We want to find the biaxial strain in the (001) plane at which BaMg2Pb2 (P4/nmm) has a density of 6.249 g/cm³, to within 0.008 g/cm³, using PET-OMat-S in UPET 0.3.1. Runs are only possible at the following settings: -0.75, 0, +0.75 and +1.5 %.

The first run, at 0 %, gives 6.358 g/cm³.

Our current value is too high. Physics points the way here: stretching a crystal usually lowers its density. Following that, we moved to +0.75 % and obtained 6.300 g/cm³.

The linear estimate from the last two runs is about +1.41 %. The closest setting we can use is +1.5 %, which yields 6.247 g/cm³.

With that, the result sits within the tolerance of the target, and the search closes after three runs.